I looked for the share of Te replaced by Se that gives CdTe (zinc blende) a lattice parameter a of 6.1815 Å, allowing 0.0200 Å either way. The calculations use PBE in GPAW 26.7.0. The available runs cover 0, 25, 50, 75 and 100 % and nothing in between.

Starting at 50 %, I obtain 6.3907 Å.

That is too high, and one run does not tell me which way to go, so I try 25 % next. It gives 6.4932 Å.

Wrong direction. At 75 %, on the other side, the result is 6.2877 Å.

Right direction, but not far enough. At 100 % the result is 6.1840 Å.

This lies close enough to the target of 6.1815 Å, and I stopped after four runs.